Reaching a set volume per atom in In5Au6Bi (R32) by adjusting the strain along [1-100] under uniaxial stress

This section searches for the strain along [1-100] under uniaxial stress at which In5Au6Bi (R32) has a volume per atom of 23.19 Å³, within 0.01 Å³. The runs use HSE06 in the unnamed plane-wave code. At present, the runs are limited to 0, +1.5, +3 and +4.5 %.

At 0 %, the starting run gives 23.02 Å³. It is known that stretching a crystal usually gives it more volume. With the current value too low, the next setting is +1.5 %, and it gives 23.06 Å³. Since the direction was right but the step too small, +3 % comes next, with 23.12 Å³. The last two runs, joined by a straight line, point to about +4.7 %. The nearest setting available is +4.5 %, and it gives 23.19 Å³. This is within the tolerance, so the search ends here.